Using VASP and HSEsol, we sought the biaxial strain in the (001) plane at which the band gap of MnSbS2Br (C2/m) comes to 2.051 eV, with a tolerance of 0.001 eV. Relaxation of the structures was done earlier with r2SCAN. Runs are available only at -3, -2, -1 and 0 %.

A first calculation at −2 % yields 2.048 eV. This falls short of the target, but a single run cannot show the direction. At −1 %, the second run yields 1.959 eV.

The step went astray. At −3 %, on the other side, the result is 2.051 eV. The target, 2.051 eV, is met within tolerance, and the search ends.

The table lists every run above in order.

```
strain (%)	band gap (eV)
-2	2.048
-1	1.959
-3	2.051
```